We want the strain along [001] under uniaxial stress at which B8SbAsP6 (Amm2) has a density of 3.99 g/cm³, give or take 0.01 g/cm³, and find it with HSE06 in VASP. The runs are restricted to -3.6, -2.4, -1.2 and 0 %. No other settings can be used.

The search begins with a run at -2.4 %, giving 3.97 g/cm³. The value so far is too low. Since stretching a crystal usually lowers its density, the next run moves to -3.6 %, which gives 3.99 g/cm³. That is within the tolerance, and the search is complete.